# Candidate search by substitution energy across point defects in crystals that contain germanium

To find which of 8 point defects in crystals that contain germanium reaches a substitution energy of 1.81 eV (within 0.05 eV), candidates were run one by one with PET-OMAD-S in UPET.

For each candidate, the change in volume per atom is already known from earlier calculations:

| candidate | crystal structure | defect | change in volume (%) |
|---|---|---|---|
| Si4GeC3 | Amm2 | As-doped, cell of 32 atoms | 0.0 |
| Pt4SiGe | C2/m | In-doped, cell of 24 atoms | 3.0 |
| Mg5Ge | R32 | Zn-doped, cell of 24 atoms | −1.7 |
| Si4Ge3Sn | R3m | Bi-doped, cell of 32 atoms | 0.9 |
| Si3Ge5Sn2 | R3m | P-doped, cell of 30 atoms | −0.4 |
| CaAu2Ge2 | I4/mmm | Al-doped, cell of 25 atoms | −0.2 |
| Pd4Si3Ge | R3 | As-doped, cell of 32 atoms | 0.5 |
| CoGe | P2_13 | Sn-doped, cell of 32 atoms | 1.8 |

Guided by earlier results for point defects in crystals that contain germanium, where a larger change in volume per atom mostly came with a higher substitution energy, the search picks candidates accordingly.

A first calculation for Al-doped CaAu2Ge2 returns −0.38 eV. The value is below target. A larger change in volume per atom should help, so In-doped Pt4SiGe (change in volume per atom 3.0 %) was run next and gives 1.81 eV. That matches the target of 1.81 eV, and the search ends after two runs.